The task: find the share of Rh replaced by Sb at which Rh3Se8 (R-3) has a formation energy of -0.4315 eV/atom, to within 0.0200 eV/atom. Each run is a PET-OMAD-S calculation in UPET. Only the settings 0, 33.3, 66.7 and 100 % are available for runs.

We start at 100 % and get -0.0576 eV/atom.

The first result, taken at an end of the range, was too high. That leaves settings on one side only, so we go on with 66.7 %, which yields -0.1538 eV/atom.

That step went the right way but not far enough, so we go on to 33.3 %. It gives -0.2771 eV/atom.

Closer, but not there yet, so the next run goes on to 0 %: -0.4369 eV/atom.

This is within the tolerance, so the search stops here.

An interpolation between the runs puts exactly -0.4315 eV/atom at about 1.1 %.